The target is a Debye temperature of 344.96 K, within 20.00 K, among 12 crystals of three elements. Each candidate is calculated separately with PBEsol in the unnamed code. Each candidate comes with a known mean atomic mass, listed below.

```
candidate	structure	mean atomic mass (u)
Sc3AlN4	P-43m	27.2
Pt2WMo5	P-4m2	131.7
Lu2SO2	Ima2	82.8
TaAlFe2	Heusler	79.9
AlIn3N4	R3m	53.4
HfNb5N6	P-6m2	60.6
B2PN	Cm	16.7
Al3PtRu2	Cmmm	79.7
Zr2RuN	P6_3/mmc	74.4
Li2PtO2	Immm	48.2
ScAuGe	half-Heusler	104.9
Cu2AuSn	Amm2	110.7
```

Earlier results for crystals of three elements show that those with a higher mean atomic mass mostly have lower values of Debye temperature. This guides the choice.

For Al3PtRu2, the first candidate, the Debye temperature is 490.18 K.

This is more than the target, which points toward a higher mean atomic mass. Lu2SO2, with 82.8 u, gives 334.48 K.

The search therefore ends here with the crystal sought.